# Looking through crystals of space group P4/mmm for the right effective hole mass

Using VASP with LAK, I went through 8 crystals of space group P4/mmm one at a time to find one with an effective hole mass of 1.294 mₑ, within 0.030 mₑ. The geometries used here were relaxed with r2SCAN first. For each candidate, the band gap from earlier calculations is as follows.

| candidate | band gap (eV) |
|---|---|
| KHf2BiS6 | 0.657 |
| Sr3HfTi2O9 | 2.407 |
| Cs2GeSnBr6 | 0.326 |
| SrZrAl2O6 | 2.188 |
| La2MgSiO6 | 3.808 |
| Ba3HfSn2O9 | 2.604 |
| Sr3Hf2SnO9 | 4.101 |
| Cd2AgCCl | 1.188 |

Guide for the choice: in earlier results for crystals of space group P4/mmm, those with a larger band gap mostly also have a larger effective hole mass.

Candidate 1 is Cd2AgCCl, with an effective hole mass of 0.489 mₑ.

Too low. Going to a larger band gap, I picked La2MgSiO6 (3.808 eV), which gives 1.314 mₑ.

So this crystal is the one, and no further candidates need checking.